Required strain along [111] under uniaxial stress for a given volume per atom of Si (diamond)

For Si (diamond) I looked for the strain along [111] under uniaxial stress that gives a volume per atom of 19.856 Å³, accepting a deviation of up to 0.020 Å³. The calculations were done with r2SCAN in VASP. Runs are available only at -3, -2, -1 and 0 %.

My first setting was −1 %, which gives 19.987 Å³. The value so far is too high. Since stretching a crystal usually gives it more volume, I moved to −3 %, which gave 19.729 Å³. The straight line through the last two results meets the target at about −2.0 %. At −2 %, the closest setting, the result is 19.857 Å³. This is close enough to the target of 19.856 Å³, and the search ends after three runs.